Which of 14 crystals that contain tellurium reaches a density of 7.5 g/cm³ within 0.1 g/cm³? I address this with PBE calculations in VASP, one candidate after another.

The following table lists the mean atomic mass of all candidates, which is known beforehand.

| candidate | structure | mean atomic mass (u) |
|---|---|---|
| GePb3Te4 | P4/mmm | 150.6 |
| Mn2TeS | Cm | 67.4 |
| Mg3PbTe2Se2 | Pm | 86.7 |
| In2TeS | P2/m | 97.3 |
| V2Te3 | R-3 | 96.9 |
| KLaTeS | R3m | 84.4 |
| BaLiBiTeO6 | F-43m | 57.7 |
| RbCaYTe3 | Cmcm | 99.5 |
| EuZnTe2 | R-3m | 118.1 |
| YCuTeO | P3m1 | 74.0 |
| Mg3Cd5Te8 | Amm2 | 103.5 |
| CdHg4TeS4 | R3m | 117.1 |
| Mg5Te2S3 | I-4m2 | 47.3 |
| Cd2TeSe | P4/mmm | 107.8 |

In earlier results for crystals that contain tellurium, candidates with a higher mean atomic mass mostly showed a higher density. I choose the next candidate accordingly. I start with V2Te3, whose density comes out as 6.4 g/cm³. The result falls short of the target. I therefore choose CdHg4TeS4, whose mean atomic mass is higher at 117.1 u, and obtain 6.8 g/cm³. With the result below the target, I move to EuZnTe2, whose mean atomic mass of 118.1 u is higher. The calculation gives 6.6 g/cm³. Against expectation, EuZnTe2 moves the result away from the target. The mean atomic mass clearly does not tell the whole story. Since the value is too low, the next candidate should have a higher mean atomic mass. I take GePb3Te4 (150.6 u), which yields 7.5 g/cm³. This crystal is the one sought, as its value is close enough to 7.5 g/cm³ to meet the tolerance.